## A worked example: the effective hole mass of Sn3SeS5 (P3m1) as a function of the strain along [0001] under uniaxial stress

Here we want to know what strain along [0001] under uniaxial stress brings the effective hole mass of Sn3SeS5 (P3m1) to 0.53 mₑ, within a tolerance of 0.01 mₑ. Each step is a calculation with PBE+D3(BJ) using VASP. Before you choose, check which settings are available. The calculations exist only for -1.5, 0, +1.5 and +3 %.

Starting at 0 %, the result is 0.55 mₑ.

That is too high. With only one run, we do not yet know which way to go, so a second run is made at +3 %. It gives 0.51 mₑ.

Using a straight line through the two latest results, the estimate is about +1.5 %. The closest setting we can use is +1.5 %, and it yields 0.53 mₑ.

That is within the tolerance of the target, so the search is finished.